## Biaxial strain in the (001) plane required for a given minimum direct gap of ZnSnAs2 (I-42d)

The target is a minimum direct gap of 0.734 eV for ZnSnAs2 (I-42d), to within 0.007 eV. The setting varied is biaxial strain in the (001) plane, and each run uses HSE12s in VASP 6.6.1. Runs exist for -1, -0.5, 0, +0.5 and +1 % only.

At 0 %, the starting point, the result is 0.845 eV. This is too high. A single run does not show which way to go, so a second run is made at -0.5 %. It gives 0.861 eV. Going the other way, to +0.5 %, gives 0.787 eV. On a straight line through the previous two results the target falls at about +1.22 %. Running at +1 %, the nearest setting, gives 0.729 eV. With that, the result lies within the tolerance, and the search stops after four runs.